Which of 13 crystals of space group Cm reaches a shear modulus of 35.2 GPa, within 1.0 GPa? Each candidate is calculated in turn with SevenNet-0 in SevenNet.

Earlier calculations supply the mean nearest-neighbour distance of the candidates, which the table below collects.

```
candidate     mean nearest-neighbour distance (Å)
LuAlGaInO6                                  1.938
TaNbAs2P2                                   2.541
In3SbAs2                                    2.714
Ge3SnTe3Se                                  2.807
MgZn4CdO6                                   2.014
ScAlGaInSe6                                 2.545
Ge11C                                       2.325
AlGa4P4N                                    2.234
MgCd4Se2S3                                  2.707
Hg2SeS                                      2.636
MgIn2Cd2SiO8                                1.977
La2LuY3O9                                   2.284
Zn6CdHgSe8                                  2.508
```

In crystals of space group Cm, as earlier results show, the shear modulus mostly falls as the mean nearest-neighbour distance rises, being lower where the mean nearest-neighbour distance is larger, and the choice follows this. First, Hg2SeS is calculated, giving 10.6 GPa. Since the result is too low, AlGa4P4N is taken next, with its smaller mean nearest-neighbour distance of 2.234 Å. It gives 29.4 GPa. A straight line through the two latest results suggests a mean nearest-neighbour distance near 2.110 Å. The remaining crystal closest to it is MgZn4CdO6 (2.014 Å), with a result of 35.7 GPa. With this value inside the tolerance, the search is complete after three runs.